At which pressure does the lattice parameter c of GaInN2 (P4/mmm) reach 4.498 Å, within 0.006 Å? Calculations with PBEsol in CP2K answer this. Runs can be performed at 0, 5, 10 and 20 GPa and at no other setting.

First run: 5 GPa, with 4.460 Å. Because pressure usually shortens the lattice parameters, a value that is too low calls for a move to 0 GPa. That setting gives 4.497 Å. The target 4.498 Å is met within the tolerance, which ends the search after two runs.